# Finding the share of Ru replaced by Rh that gives Ru (fcc) a chosen bulk modulus

Problem: find the share of Ru replaced by Rh for which the calculated bulk modulus of Ru (fcc) lies within 2.00 GPa of 262.20 GPa. Method: PBE, in CP2K 2026.2. Only the following settings are available for runs: 0, 25, 50, 75 and 100 %.

A first calculation at 75 % yields 274.28 GPa. Too high, but a single point says nothing about the slope. We therefore run at 25 %, which gives 297.88 GPa. Wrong direction. A run at 100 %, on the other side, yields 262.73 GPa. This result is close enough to the target of 262.20 GPa, and we stop here after three runs.

It helps to see all the runs together. The table gives them in the order in which they were done.

```
share replaced (%)	bulk modulus (GPa)
75	274.28
25	297.88
100	262.73
```